We want the share of Sb replaced by Bi at which B4SbAsP2 (Pmm2) has a lattice parameter b of 6.7778 Å. A deviation of up to 0.0050 Å is acceptable. The calculations use r2SCAN in GPAW. Runs are available only at 0, 33.3, 66.7 and 100 %.

The starting point is 66.7 %. There the value is 6.7896 Å. Too high so far. We cannot yet tell which way to move. The second run, at 33.3 %, yields 6.7670 Å. No available setting meets the target of 6.7778 Å. The neighbours 33.3 % and 66.7 % bracket it. Both results miss by more than the tolerance. The nearer one is 33.3 %, at 6.7670 Å. Between the two, a straight line crosses the target near 49 %.